## A target mean nearest-neighbour distance among crystals that contain indium

This search goes through 11 crystals that contain indium for a mean nearest-neighbour distance of 2.6814 Å, within 0.0200 Å. PET-MAD-S 1.6 calculations in UPET treat one candidate at a time.

The table lists the known mean atomic mass for each candidate.

| candidate | mean atomic mass (u) |
|---|---|
| Al4In2Sb4AsP (Cm) | 77.54 |
| In6PN5 (Cm) | 65.83 |
| TiNbInC (P-6m2) | 66.90 |
| AlGaIn2N4 (R3m) | 47.80 |
| In6Sb2As2PN (Cm) | 93.94 |
| In2Ag2Te3Se (Amm2) | 113.39 |
| ScInAg2 (Heusler) | 93.88 |
| SrIn2P2 (P6_3/mmc) | 75.84 |
| AlInAg2Te4 (I-4) | 108.49 |
| GaIn6As5N2 (R3m) | 82.95 |
| Al5InSb6 (Pm) | 81.69 |

The choice is guided by earlier results for crystals that contain indium: where the mean atomic mass is higher, the mean nearest-neighbour distance is mostly larger as well.

In6PN5 comes first. Its mean nearest-neighbour distance is 2.1911 Å. The result falls short of the target, so a crystal with a higher mean atomic mass follows. In6Sb2As2PN, with 93.94 u, gives 2.4964 Å. The last two results, joined by a straight line, reach the target at a mean atomic mass of about 110.97 u. Of those left, In2Ag2Te3Se (113.39 u) is closest. It gives 2.7027 Å. Linear estimate: a mean atomic mass of about 111.38 u. Nearest remaining candidate: AlInAg2Te4, at 108.49 u. Result: 2.6981 Å. That matches 2.6814 Å within the tolerance. The search stops after four runs.